# In search of the right number of layers: the band gap of GaS (P-6m2)

At which number of layers does the band gap of GaS (P-6m2) reach 1.71 eV, within 0.04 eV? Calculations with PBE+D3(BJ) in GPAW are used to answer this question. Within this study, a crystal can be computed at 1, 2, 3 and 4 layers only.

The search begins at 2 layers, where the result is 2.08 eV. The value exceeds the target. Since one point alone gives no direction, a further run follows at 1 layer, yielding 2.55 eV.

The step took the value further from the target, so 3 layers, on the opposite side, is tried next. It returns 1.84 eV. The change was in the right sense but too small, and the search proceeds further, to 4 layers, where the result is 1.73 eV. The value is acceptably close to 1.71 eV, and no further runs are required.